Pressure as a control on the density of TiSnO3 (Amm2)

For TiSnO3 (Amm2), the goal is a density of 5.97 g/cm³ within 0.02 g/cm³, and the pressure that gives it is sought through PBEsol calculations in VASP. Only the settings 0, 2.5, 5 and 10 GPa were available for the runs.

With the setting at 0 GPa, the first result is 5.74 g/cm³. It is known that pressure raises the density. With the current value too low, this points to 5 GPa, and the result there is 5.98 g/cm³.

This is within the tolerance, and the search ends after two runs. For exactly 5.97 g/cm³, interpolation between the runs gives about 4.79 GPa.